At which uniaxial strain along z does the band gap of CaS (rock salt) reach 2.27 eV, within 0.01 eV? Calculations with PBE in the unnamed plane-wave code answer this. The available settings are limited to -3, -2.5, -2, -1.5, -1, -0.5, 0, +0.5, +1, +1.5, +2, +2.5 and +3 %.

A first run at +1.5 % yields 2.41 eV.

The result lies above the target, and a single run gives no direction. The run at -1 % gives 2.35 eV.

By a straight line through the last two runs, the target lies near -4.33 %. At -3 %, the nearest available setting, the result is 2.28 eV.

This is within the tolerance. The search is complete after three runs.